The aim is a Fermi velocity of 11.757 ×10⁵ m/s (within 0.100 ×10⁵ m/s) among 8 crystals that contain magnesium. PW91 calculations in GPAW 26.7.0 treat one candidate at a time. Crystal structures were relaxed beforehand with PBEsol.

The mean atomic mass of each candidate is already known and listed below.

```
candidate          mean atomic mass (u)
MgZn2Pd (Heusler)                  65.4
MgZn2Hg (Heusler)                  88.9
MgCoO2 (R-3m)                      28.8
Li2MgTl (Heusler)                  60.6
MgBC (P-6m2)                       15.7
MgZn2Au (Heusler)                  88.0
MgZn2Ag (Heusler)                  65.7
MgZn2Cu (Heusler)                  54.7
```

Earlier results for crystals that contain magnesium indicate that those with a higher mean atomic mass mostly have a higher Fermi velocity, which is used to guide the search.

The first candidate, Li2MgTl, gives a Fermi velocity of 10.928 ×10⁵ m/s. A higher mean atomic mass is needed, and MgZn2Ag (65.7 u) is calculated next, returning 12.680 ×10⁵ m/s. Next comes MgZn2Pd, whose mean atomic mass of 65.4 u is closest to the linear estimate of 63.0 u. Its result is 11.803 ×10⁵ m/s. Matching the target of 11.757 ×10⁵ m/s, this crystal is the one sought, found after three runs.